## Search over biaxial strain in the (001) plane for a chosen effective hole mass of SiGe3O8 (C2)

Using r2SCAN in VASP 6.6.1, I searched for the biaxial strain in the (001) plane at which SiGe3O8 (C2) has an effective hole mass of 2.67 mₑ, to within 0.01 mₑ. The available runs cover -1, 0, +1 and +2 % and nothing in between.

My first calculation is at +1 %. It gives 2.76 mₑ.

Since the result is too high and one point gives no direction, I add a run at +2 %. It gives 2.82 mₑ.

The last step went the wrong way, so I try −1 %, on the other side. It gives 2.63 mₑ.

A linear estimate gives about −0.4 %. The nearest available setting is 0 %, and there the value is 2.69 mₑ.

I found no setting that works. −1 % and 0 % are neighbouring settings, and the target of 2.67 mₑ lies between their results, but neither result is within the tolerance. The closer one is 0 %, at 2.69 mₑ. A straight line between the two results reaches the target at about −0.3 %.